The biaxial strain in the (0001) plane is varied until the calculated volume per atom of AlGaCu2O4 (P-3m1) comes within 0.1 Å³ of 10.1 Å³. All runs use TPSS in VASP 6.6.1. Calculations can be carried out only at the following settings: -3, -2, -1 and 0 %.

At -1 %, the first run yields 10.4 Å³.

At this stage the result was too high. It is known that stretching a crystal usually gives it more volume. Accordingly, the search moved to -2 %, where the calculated value was 10.3 Å³.

Since the last step moved toward the target without reaching it, the setting is taken further, to -3 %, giving 10.1 Å³.

As this is within the tolerance of the target value, no further runs were made. The search required three runs.